# Search over share of Se replaced by Te for a target ionisation energy in HfSeS (single layer)

Calculations with PBEsol in VASP 6.6.1 serve to locate the share of Se replaced by Te at which HfSeS (single layer) reaches an ionisation energy of 5.51 eV, within 0.04 eV. Runs are possible at 0, 33.3, 50, 83.3 and 100 % only, so the answer has to be one of these settings.

With the setting at 0 %, the first result is 5.84 eV. With the first setting already at the limit of the range and its result too high, every remaining candidate lies on one side. Next in line is 33.3 %, with a result of 5.52 eV. That result lies close enough to 5.51 eV, so no further run is needed.